We searched for the biaxial strain in the (0001) plane at which Sm (hcp) had a volume per atom of 33.728 Å³, allowing a deviation of 0.050 Å³. All runs used PET-OMat-S in UPET 0.3.1. We restricted ourselves to -1.5, -1, -0.5 and 0 %, because no calculations could be carried out at any other setting.

At 0 %, the first calculation gave 34.267 Å³. At this point the value was too high. We knew that stretching a crystal usually gives it more volume, so we chose −1 % as the next setting, on the side that this pointed to. It gave 33.828 Å³. The value moved toward the target but did not reach it. We went further to −1.5 %, which gave 33.596 Å³. The search finished with no match. Between the neighbouring settings −1.5 % and −1 % the result passed through the target of 33.728 Å³, but neither run came within the tolerance. The closer of the two was −1 %, which gave 33.828 Å³. A straight line through both results reached the target at about −1.22 %.